The aim was to find the biaxial strain in the (0001) plane that brings the band gap of In2O3 (R-3c) to 1.00 eV, within a tolerance of 0.02 eV, on the basis of PBE calculations carried out in VASP. The crystal structures used in these calculations had previously been relaxed at the PBEsol level. Runs can be carried out only at -2, -1, 0, +1 and +2 %, with no intermediate settings.

Starting at 0 %, we obtain 1.23 eV.

Being too high, this value called for a second run to establish the direction, and at −1 % we find 1.31 eV.

A straight line through the last two runs reaches the target at about +2.9 %. The nearest available setting is +2 %, which gives 0.99 eV.

After three runs, the setting +2 % yields 0.99 eV, which satisfies the target of 1.00 eV.